There are 12 crystals of two elements to choose from. The aim is an elastic constant C11 of 45.1 GPa, within 10.0 GPa. Candidates are calculated one after the other with PBEsol in SIESTA.

The following table lists the volume per atom of the candidates. Each value is taken from earlier calculations.

```
candidate,volume per atom (Å³)
TaNb (CsCl type),17.643
Ag2Se (Pn-3m),30.458
YGa3 (Cu3Au type),18.835
ScAl3 (Cu3Au type),16.868
NaPb3 (Cu3Au type),28.852
Si3Sn (P-4m2),23.493
ZnO (P4_2/mnm),12.450
Cu3Pt (Cu3Au type),12.307
VCr (CsCl type),11.991
CaB6 (Pm-3m),10.299
MgPd3 (Cu3Au type),14.938
SiO2 (P3_221),12.183
```

Earlier results for crystals of two elements help here. In them, volume per atom and elastic constant C11 mostly move in opposite directions. The choice of candidate follows from this.

The first crystal tried is Cu3Pt. The result is 242.4 GPa.

The result is too high. The search moves to a larger volume per atom. The next candidate is Si3Sn, at 23.493 Å³. It yields 140.9 GPa.

The value is too high. We therefore choose a crystal with a larger volume per atom. That crystal is NaPb3, with 28.852 Å³. It gives 45.0 GPa.

This crystal meets the target within the tolerance. No further candidates are needed.